### Matching a required maximum zone-centre phonon frequency without LO shift of Si2GeC (P-4m2) through the biaxial strain in the (001) plane

The question was at which biaxial strain in the (001) plane Si2GeC (P-4m2) would have a maximum zone-centre phonon frequency without LO shift of 638.5 cm⁻¹, to within 3.0 cm⁻¹. Calculations with PBE+D3(BJ) in CP2K were used to answer it. We were able to run the calculations at -2, -1, 0, +1 and +2 % and at no other settings.

I started at 0 %, which gave 623.3 cm⁻¹. The value was below the target. Since one run could not show the direction, a second run was made at +1 %, which gave 611.9 cm⁻¹. The last two runs, joined by a straight line, pointed to about -1.3 %. Since the nearest available setting was -1 %, the run was made there. It gave 636.6 cm⁻¹. As this was close enough to 638.5 cm⁻¹, the search was finished.